This section records a search for the biaxial strain in the (001) plane at which the maximum zone-centre phonon frequency without LO shift of AlGaInP3 (Imm2) equals 413 cm⁻¹ to within 1 cm⁻¹. All runs used PBE in VASP. My runs can be set up at -2, -1, 0, +1 and +2 % and nowhere else.

I started at +1 %, which gives 409 cm⁻¹.

Too low, but from one run alone I could not tell which way to move. A second run at -1 % gives 424 cm⁻¹.

Drawing a straight line through the last two points puts the target at about +0.5 %. At 0 %, the closest available setting, the result is 416 cm⁻¹.

Neither 0 % nor +1 % gives a result within the tolerance, although 413 cm⁻¹ lies between the two, and no setting lies between them. I report 0 % as the closest, at 416 cm⁻¹. A straight line through both results meets 413 cm⁻¹ at about +0.4 %.

The following table repeats each run described above, in the sequence in which it was made.

| strain (%) | max. phonon at Γ, no LO shift (cm⁻¹) |
|---|---|
| 1 | 409 |
| -1 | 424 |
| 0 | 416 |